We want the biaxial strain in the (100) plane at which the volume per atom of ZrTi3O8 (C222) comes to 12.00 Å³, give or take 0.03 Å³. Calculations with rigid-ion Morse in LAMMPS should tell us. Keep in mind that the calculations can only be done at -2.4, -1.2, 0, +1.2 and +2.4 %.

The first run, at +2.4 %, gives 12.47 Å³. So far the result is too high. We know that stretching a crystal usually gives it more volume, so that points to +1.2 % as the next setting. It gives 12.31 Å³. From the last two runs, a linear estimate lands at about −1.1 %. The closest setting we can use is −1.2 %. Result: 11.99 Å³. Good enough: it is inside the tolerance band around 12.00 Å³, so no further runs are needed.